Among 12 films with (10-10) faces, the aim is a surface energy of 0.385 J/m² (tolerance 0.090 J/m²). Candidates are calculated one by one using PBE in VASP. For each candidate, the mean nearest-neighbour distance is known from earlier calculations and is listed below.

```
candidate       crystal structure    film  mean nearest-neighbour distance (Å)
ZnSe(10-10)              wurtzite   7.0 Å                               2.4057
MgTe(10-10)             NiAs type  18.3 Å                               2.9519
MgAl(10-10)                  R-3m   8.8 Å                               2.8735
Si5SnC6(10-10)               P31m   4.8 Å                               1.8291
ReMo(10-10)                  R-3m   6.4 Å                               2.6070
Zr2HfN3(10-10)              P-3m1   5.6 Å                               2.0851
PtSb(10-10)             NiAs type   3.7 Å                               2.7207
MnCdTe2(10-10)              P-3m1   7.3 Å                               2.8609
TiCuSn(10-10)              P6_3mc  11.5 Å                               2.6729
ScInN2(10-10)                R-3m   3.8 Å                               2.1384
Ni2Pd(10-10)            CdI2 type  11.4 Å                               2.4644
CuAuSn2(10-10)              P-3m1  14.9 Å                               2.6899
```

Guided by earlier results for films with (10-10) faces, in which the surface energy is mostly lower where the mean nearest-neighbour distance is larger, the search proceeds accordingly.

Starting with Ni2Pd(10-10), we obtain a surface energy of 1.700 J/m².

The result exceeds the target. We turn to MgAl(10-10), whose mean nearest-neighbour distance is larger at 2.8735 Å, and obtain 0.730 J/m².

The value is too high. Next comes MgTe(10-10), with a larger mean nearest-neighbour distance of 2.9519 Å, giving 0.409 J/m².

With the target of 0.385 J/m² met, this crystal is the one sought, found after three runs.